Which of 13 crystals that contain iridium has a mean nearest-neighbour distance of 2.6934 Å, to within 0.0200 Å? To answer this, the mean nearest-neighbour distance is calculated candidate by candidate with PBE, using Quantum ESPRESSO 7.5.

For every candidate the mean atomic mass is known in advance, and it is given in the table below.

| candidate | mean atomic mass (u) |
|---|---|
| AlIr (CsCl type) | 110 |
| TiIrO3 (R3c) | 58 |
| Al3CoNiIr (P4mm) | 65 |
| Sr2TiIrO6 (P4/mcc) | 51 |
| Ir2N (P6_3/mmc) | 133 |
| Co2IrMo (P4/mmm) | 102 |
| Sr2TiIrO6 (I4/m) | 51 |
| LiInIr4O8 (F-43m) | 73 |
| Pd3IrSi4 (Pm) | 78 |
| Mn6PdIr (P-6m2) | 79 |
| AgRhIr2 (P3m1) | 149 |
| Mn3Ir (P6_3/mmc) | 89 |
| BaMnIrAs2 (I-4m2) | 107 |

For crystals that contain iridium, earlier results indicate that a higher mean atomic mass mostly comes with a larger mean nearest-neighbour distance, so the next candidate is picked accordingly.

The calculation for AlIr, the first candidate, yields 2.6124 Å. To raise the value toward the target, a crystal with a higher mean atomic mass is chosen next: Ir2N, at 133 u, which gives 2.1732 Å. For Ir2N the result departs from the target instead of approaching it, so the mean atomic mass cannot be all that matters. The search goes on from here. Because the last result is too low, we move to AgRhIr2, whose mean atomic mass of 149 u is higher. The calculation yields 2.7072 Å. This lies within the tolerance around the target of 2.6934 Å, so this crystal is the one sought, found after three runs.